For Y3Au3Sb4 (I-43d), the biaxial strain in the (001) plane was varied to bring the density to 9.684 g/cm³, within 0.030 g/cm³. Each run was a PBEsol calculation in VASP 6.6.1. Calculations could be done only for the settings -2.4, -1.2, 0, +1.2 and +2.4 %, and no values between or beyond these were available.

I started at 0 %, which gave 9.498 g/cm³.

At this point the value was too low. From physics, stretching a crystal usually lowers its density. Following this, -2.4 % was run next and gave 9.759 g/cm³.

From a straight line through the two most recent runs, the target lay at about -1.7 %. The next run was made at -1.2 %, the nearest available setting, and gave 9.630 g/cm³.

The search stopped with no setting inside the tolerance. Between the neighbouring settings -2.4 % and -1.2 % the result passed 9.684 g/cm³, but neither point was near enough. The closest was -1.2 %, which gave 9.630 g/cm³. Drawing a straight line between the two results gave roughly -1.7 % for the target.

For reference, the runs from this section were collected in the following table in the order they were made.

```
strain (%)  density (g/cm³)
0                     9.498
-2.4                  9.759
-1.2                  9.630
```